At which thickness of a film with (100) faces does the density of states at the Fermi level of NiSi (Pnma) reach 0.784 states/eV per atom, to within 0.020 states/eV per atom? Calculations with PBEsol in VASP can answer that. The calculations can only be run at a fixed set of settings: 5.1, 7.6, 10.2 and 12.7 Å.

To begin with, a calculation at 7.6 Å yields 0.583 states/eV per atom. With the value too low and no direction yet known, the next calculation goes to 10.2 Å. It returns 0.491 states/eV per atom. Wrong direction, then. Trying 5.1 Å, on the other side, gives 0.779 states/eV per atom. This lands close enough to the target of 0.784 states/eV per atom, and the search stops there.